This search looks for the biaxial strain in the (001) plane that gives GaP (zinc blende) a mean nearest-neighbour distance of 2.374 Å, allowing 0.001 Å. All runs are done in UPET with PET-OMat-S. The settings at which a run can be performed are -1, -0.5, 0, +0.5 and +1 %, and no intermediate values are available.

Run 1 is made at 0 %. Result: 2.384 Å. So far the result is too high. It is known that stretching a crystal usually moves its atoms apart. The next setting is therefore −1 %, and it yields 2.375 Å. The value is within the tolerance. The search ends.